### Setting the minimum direct gap of Ga2O3 (C2/m) by varying the biaxial strain in the (001) plane

At which biaxial strain in the (001) plane does the minimum direct gap of Ga2O3 (C2/m) reach 2.16 eV, within 0.02 eV? Calculations with optB88-vdW in CP2K answer this. The geometries are those obtained by relaxing each crystal with PBEsol. Runs can only be done at -1.6, -0.8, 0, +0.8 and +1.6 %. Nothing in between is available.

The search begins at -0.8 %, with a result of 2.37 eV.

The first value lies above the target. Which way to move is not yet known, so a second run follows at -1.6 %, with 2.46 eV.

A straight line through the last two runs reaches the target at about +1.07 %. The nearest available setting is +0.8 %, which gives 2.15 eV.

The target of 2.16 eV is met within the tolerance, and the search finishes after three runs.